**Setting the strain along [11-20] under uniaxial stress to obtain a given band gap for TiZnO3 (R-3)**

We ask at which strain along [11-20] under uniaxial stress the band gap of TiZnO3 (R-3) reaches 2.94 eV within 0.01 eV, and answer this with PBE calculations in GPAW 26.7.0. We compute this quantity only at 0, +0.8, +1.6 and +2.4 %.

A first calculation at 0 % gives 3.05 eV.

The search starts at one end of the range, where the value turns out too high. The remaining settings all lie on one side, and the run with +0.8 % returns 3.01 eV.

From a linear estimate, the target lies at about +2.20 %. The nearest setting we can use is +2.4 %, and it yields 2.94 eV.

With this value inside the tolerance around the target of 2.94 eV, the search concludes.